This memo tracks a search through 10 crystals of three elements for a transverse speed of sound of 5.434 km/s, within 0.100 km/s. Each candidate is run separately with HSE06 in the unnamed plane-wave code.

For each candidate, the volume per atom from earlier calculations is listed below.

```json
[
  {"candidate": "AlGaSe5", "structure": "I-4", "volume per atom (Å³)": 25.38},
  {"candidate": "Al8CoNi3", "structure": "Pm-3m", "volume per atom (Å³)": 14.86},
  {"candidate": "TaV3C4", "structure": "Pm-3m", "volume per atom (Å³)": 9.39},
  {"candidate": "Al5InP6", "structure": "C222", "volume per atom (Å³)": 21.28},
  {"candidate": "In4CoPd", "structure": "P4/mmm", "volume per atom (Å³)": 20.55},
  {"candidate": "HfV3C4", "structure": "Pm-3m", "volume per atom (Å³)": 9.67},
  {"candidate": "CoPtSi", "structure": "half-Heusler", "volume per atom (Å³)": 13.44},
  {"candidate": "ZrNiGe2", "structure": "P4/nmm", "volume per atom (Å³)": 16.07},
  {"candidate": "Ti3Co4Pt", "structure": "R-3m", "volume per atom (Å³)": 12.46},
  {"candidate": "ScWO4", "structure": "Cmmm", "volume per atom (Å³)": 11.50}
]
```

For crystals of three elements, earlier results point to a trend: as the volume per atom goes up, the transverse speed of sound mostly goes down. So a larger volume per atom suggests a lower transverse speed of sound, and we pick accordingly.

For the first candidate, HfV3C4, the transverse speed of sound is 5.200 km/s.

Too low. Next is TaV3C4, whose volume per atom is smaller at 9.39 Å³, and it gives 5.482 km/s.

This is the crystal we were looking for, so the search stops after two runs.